We seek, among 10 crystals of four elements, a crystal whose density equals 7.53 g/cm³ to within 0.10 g/cm³, calculating the density of each candidate in turn with the unnamed code using LDA. The mean atomic mass of every candidate is already known and is listed in the following table.

```
candidate   structure  mean atomic mass (u)
BaLaTi2O6       Fm-3m                 46.80
VTl4SnF12       P-3m1                 67.51
TaPb2BiO6        Amm2                 90.03
BaCaHf2O6        I4mm                 63.04
ZnCu2GeSe4        I-4                 72.62
ZrSiGe2S8        C2/m                 43.42
NbRe3Se2S6       P3m1                 83.49
Sr2TiNbO6      P4/mmm                 41.20
ZrHfSi2O8       I-4m2                 37.82
Li2TaNbO6      P4/mmm                 38.37
```

Earlier results for crystals of four elements show that those with a higher mean atomic mass mostly have a higher density, and this trend guided the choice of candidates.

The first candidate is BaLaTi2O6, whose density comes out as 6.54 g/cm³. Too low a result leads next to BaCaHf2O6, whose mean atomic mass of 63.04 u is higher, and the calculation gives 7.62 g/cm³. As this result meets the target within the tolerance, this crystal is the one being looked for, and the search was complete after two runs.